Selecting from crystals of 5 elements on the basis of density

The aim is to identify, from 10 crystals of 5 elements, a crystal whose density equals 6.22 g/cm³ with a tolerance of 0.08 g/cm³. Candidates are calculated one after another with vdW-DF-cx in SIESTA 5.4.2. The table below lists the previously known mean atomic mass of each candidate.

```
candidate     structure  mean atomic mass (u)
Mg2Zn2SiSnO8       Imm2                    32
Rb2KCr2AgO8       P-3m1                    39
Ba2SrCdFe2O6       C2/m                    57
BaSrHfTiO6         Pmmm                    55
NaLaMgMoO6        F-43m                    38
MgCdGeSnO6           R3                    42
AlGa2InSb3As         Cm                    90
LaYAg2W4O16          C2                    60
BaPbBiSbS6           Cm                    87
LiNbAlSbO6           Pm                    34
```

Among crystals of 5 elements, previous calculations show that a higher mean atomic mass generally accompanies a higher density. The selection is informed by this correlation. The first candidate, LaYAg2W4O16, gives a density of 7.54 g/cm³. The result is above the target, so LiNbAlSbO6, with a lower mean atomic mass of 34 u, is calculated next and gives 4.82 g/cm³. The last two results, joined by a straight line, point to a mean atomic mass of about 47 u. Among the candidates left, MgCdGeSnO6 is nearest, with 42 u, and gives 6.20 g/cm³. The target is reproduced within the tolerance, and this crystal is accordingly selected.